The biaxial strain in the (001) plane required for a given mean nearest-neighbour distance of SiGe (Imm2)

The question considered here is at which biaxial strain in the (001) plane the mean nearest-neighbour distance of SiGe (Imm2) reaches 2.4144 Å, to within 0.0020 Å. It is answered by calculations with SevenNet-0 in SevenNet. Only the settings -2, -1, 0, +1 and +2 % are accessible to calculation.

Starting at 0 %, one obtains 2.4068 Å. The value obtained so far is too low. Since stretching a crystal usually moves its atoms apart, the next run is made at +1 %, which gives 2.4136 Å. This result agrees with the target of 2.4144 Å within the tolerance, and the search ends after two runs.